A survey of crystals that contain ruthenium for a prescribed bulk modulus

The search covers 9 crystals that contain ruthenium, of which one with a bulk modulus of 244 GPa, to within 5 GPa, is required. Each candidate is calculated individually with MACE-MPA-0 in MACE. For each candidate, the formation energy has been determined in earlier calculations. These values are collected below.

```
candidate    structure  formation energy (eV/atom)
CoNiPtRu          Pmmm                      0.0819
Ba2SrRuO6          R-3                     −2.2534
Ta2Co3NiRu2       C2/m                     −0.2125
NiRu2Si2Ge      P4/mmm                     −0.4095
Ti2FeRu         P4/mmm                     −0.5848
Hf2VRu          P4/mmm                     −0.3305
Fe3Ru3S8          R-3m                     −0.2950
Ni2Ir3RuSi3       P3m1                     −0.1846
TiRu2Mo         P4/mmm                     −0.2909
```

For crystals that contain ruthenium, earlier results suggest that a higher formation energy usually accompanies a higher bulk modulus, and the candidates are chosen with this in mind.

Ni2Ir3RuSi3 is calculated first and gives 190 GPa. To raise the result, the search moves to a higher formation energy, selecting CoNiPtRu (0.0819 eV/atom). The value obtained is 246 GPa. With this value, the crystal meets the target of 244 GPa and the search is complete after two runs.